Screening crystals of space group Cm that contain nitrogen for a target density of states near the Fermi level

Sought is the one among 8 crystals of space group Cm that contain nitrogen whose density of states near the Fermi level equals 0.09 states/eV per atom within 0.01 states/eV per atom. Each candidate is calculated in turn with PBE using FLEUR. Before these calculations, all structures had been relaxed with r2SCAN. Known values of mean atomic mass for all candidates:

\begin{tabular}{lr}
\hline
candidate & mean atomic mass (u) \\
\hline
Ta4Nb2N3 & 105.74 \\
TaNb4N5 & 62.26 \\
TiTa5N3 & 110.52 \\
TaNb2N3 & 68.13 \\
TaW2N3 & 98.44 \\
Ta5NbN3 & 115.52 \\
Ta5VN3 & 110.86 \\
Ta5WN3 & 125.62 \\
\hline
\end{tabular}

Among crystals of space group Cm that contain nitrogen, a higher mean atomic mass has mostly gone with a higher density of states near the Fermi level in earlier results, and the search uses this as a guide.

1. Starting with Ta5WN3, the calculation gives 0.46 states/eV per atom.
2. This is too high, so a crystal with a lower mean atomic mass comes next: TaNb2N3, whose mean atomic mass is 68.13 u. It gives 0.08 states/eV per atom.

This is the crystal that was looked for, and the search ends here.